Finding the pressure that gives Ag3Sb (Cu3Au type) a chosen mean nearest-neighbour distance

For Ag3Sb (Cu3Au type), the mean nearest-neighbour distance should reach 2.8327 Å, within 0.0050 Å. The pressure needed is found with LDA in VASP 6.6.1. Calculations are available only at 0, 5, 10, 15 and 20 GPa.

The search starts at 20 GPa, which gives 2.8209 Å. So far the result is too low, and pressure usually brings the atoms closer together. The search therefore continues with 15 GPa, giving 2.8440 Å. The target of 2.8327 Å falls between the results for the adjacent settings 15 GPa and 20 GPa, and neither is within the tolerance. Interpolation gives about 17.4 GPa. Of the settings available, 15 GPa is closest, with 2.8440 Å.